This search asks at which biaxial strain in the (0001) plane the mean nearest-neighbour distance of W4Se3S5 (P3m1) reaches 2.4342 Å, within 0.0009 Å. PBE+D3(BJ) calculations in GPAW answer it. For this question, the data set offers runs at -3, -2, -1 and 0 % and nowhere else.

The first run, at 0 %, gives 2.4407 Å.

Because the value is too high and stretching a crystal usually moves its atoms apart, the search chooses −2 % next. That run returns 2.4289 Å.

From a linear estimate through the last two points, the target lies near −1.1 %. We take −1 %, the nearest setting, and get 2.4347 Å.

With this result inside the tolerance, the search is complete.